**Entropy at 298 K of GaAs (zinc blende) as a function of share of As replaced by N**

For GaAs (zinc blende), the share of As replaced by N is sought that gives an entropy at 298 K of 16.14 J/(K·mol of atoms), with a tolerance of 0.90 J/(K·mol of atoms). All runs use PET-OMAD-S in UPET 0.3.1. The protocol allows calculations at 0, 25, 50, 75 and 100 % and at no intermediate or further settings.

First setting: 0 %. Result: 33.76 J/(K·mol of atoms). The first run used an end setting of the range and its result was too high, so only settings on one side remain. The next is 50 %, which gives 25.62 J/(K·mol of atoms). The step went in the right direction but not far enough, so the next run is at 75 %, further on. It gives 21.73 J/(K·mol of atoms). Not far enough yet. The next setting, 100 %, lies further in the same direction and returns 16.75 J/(K·mol of atoms). This is within the tolerance, and the search ends.